The question is which biaxial strain in the (0001) plane gives ScVC2 (R-3m) a mean nearest-neighbour distance of 2.1686 Å, allowing 0.0010 Å. It is settled by PBE calculations in GPAW 26.7.0. The data cover the settings -0.75, 0, +0.75 and +1.5 % and no others.

The search begins at 0 %, with a result of 2.1537 Å.

Given that stretching a crystal usually moves its atoms apart, and that the present result is too low, the search continues with +0.75 %. The value there is 2.1610 Å.

The last two runs, joined by a straight line, point to roughly +1.53 %. +1.5 % is the closest setting available and yields 2.1685 Å.

Here the result is close enough to 2.1686 Å to fall within the tolerance, which ends the search.